Among 14 crystals that contain silicon, we search for one with a Young's modulus of 335.33 GPa within 10.00 GPa, calculating each candidate separately with rigid-ion Morse in LAMMPS. For each candidate, the mean nearest-neighbour distance from earlier calculations is listed here.

| candidate | structure | mean nearest-neighbour distance (Å) |
|---|---|---|
| Ti2SiSnO8 | Pmmm | 1.902 |
| Mg2Si2GeO8 | C2/m | 1.708 |
| ZrSi2GeO8 | C2 | 1.644 |
| SnSiO4 | Cmmm | 1.842 |
| Ca2ZnCoSi4O12 | C2 | 1.710 |
| TiSiO4 | Cmmm | 1.841 |
| Mg4SiGe2SnO12 | P1 | 1.812 |
| Zr2TiSiO8 | Cmmm | 1.896 |
| SiO2 | P4_12_12 | 1.590 |
| SnSiO4 | P-42_1m | 1.877 |
| Ca4Ti2SiGeO12 | I4/mmm | 2.006 |
| TiSiO4 | Pmc2_1 | 1.662 |
| Mg3ZnSi2O8 | Pmc2_1 | 1.734 |
| Zn4Si2GeSnO12 | R3 | 1.818 |

Among crystals that contain silicon, earlier results show that the Young's modulus is mostly higher where the mean nearest-neighbour distance is larger. This rule guides the search. Starting with Mg2Si2GeO8, the calculation gives a Young's modulus of 206.92 GPa. Too low, then. Next is TiSiO4 (Cmmm), whose mean nearest-neighbour distance of 1.841 Å is larger, and it yields 332.86 GPa. Since this crystal meets the target, the search is complete after two runs.